### Selection of a crystal with a prescribed mean nearest-neighbour distance from crystals of space group Cmmm

This entry documents a search among 12 crystals of space group Cmmm for a mean nearest-neighbour distance of 1.9841 Å (tolerance 0.0400 Å), evaluating candidates individually with r2SCAN+D3(BJ) in the unnamed plane-wave code.

The mean atomic mass of each candidate is already known and is listed below.

```
candidate  mean atomic mass (u)
TiGeO4                     30.7
HfGeO4                     52.5
SiGeO4                     27.5
TiSiO4                     23.3
Zr3HfO8                    48.3
GeSn3O8                    46.4
ZrGeO4                     38.0
SnSiO4                     35.1
SnBr2F2                    63.3
ScAuF4                     53.0
Ga2CdPb2                  133.3
Nb2CuRu                    87.6
```

For crystals of space group Cmmm, earlier results indicate that mean atomic mass and mean nearest-neighbour distance mostly rise together. Candidates with a higher mean atomic mass are therefore expected to have a larger mean nearest-neighbour distance.

SnSiO4 is taken first. Its mean nearest-neighbour distance comes out as 1.8287 Å. Too low, so the search moves to a higher mean atomic mass. GeSn3O8, with 46.4 u, gives 1.9616 Å. This value lies within the tolerance, which identifies the crystal sought. The search stops after two runs.